This section finds the strain along [010] under uniaxial stress at which Ge3PbO8 (C2/m) has a band gap of 0.19 eV, within 0.01 eV. The runs use PBEsol in VASP 6.6.1. The available runs are limited to -1.6, -0.8, 0, +0.8 and +1.6 %.

The first setting is 0 %. It gives 0.34 eV. The result is too high, but one run cannot show which way to move. A second run at -1.6 % gives 0.49 eV. A straight line through the last two runs reaches the target at about +1.60 %. The nearest setting available is +1.6 %. It gives 0.19 eV. That is within the tolerance, so no further run is needed.